Our question is which of 14 crystals that contain nitrogen has a minimum direct gap of 3.37 eV, allowing a tolerance of 0.10 eV. We calculate the minimum direct gap with LDA (VWN) in FLEUR MaX-R8.1, one candidate after another. The geometry of each crystal was taken from a previous relaxation, which used r2SCAN as its method.

For each candidate the mean atomic mass is known in advance, as the following table shows.

```
candidate  structure  mean atomic mass (u)
Y6ScGaN8        R-3m                    48
Sc3In2N5        Immm                    43
YN          P6_3/mmc                    51
Zr3N4          I-43d                    47
LaTaN2O         Fmmm                    73
Sc2GaN3       I4/mmm                    34
Al5InN6       P4/mmm                    28
CuPN2          I-42d                    31
ScInN2          C2/m                    47
AlN         P6_3/mmc                    20
AlN         wurtzite                    20
TaCuN2          R-3m                    68
Al5GaN6       P4/mmm                    24
B4PN3             Pm                    15
```

To choose among the candidates, we rely on earlier results for crystals that contain nitrogen. In those, a higher mean atomic mass has mostly been accompanied by a smaller minimum direct gap. For Zr3N4, the first candidate, the result is 0.61 eV. To bring the value up toward the target, we pick a crystal with a lower mean atomic mass, namely AlN (P6_3/mmc) with 20 u. It yields 3.41 eV. This crystal therefore meets the target of 3.37 eV within the tolerance, and the search stops after two runs.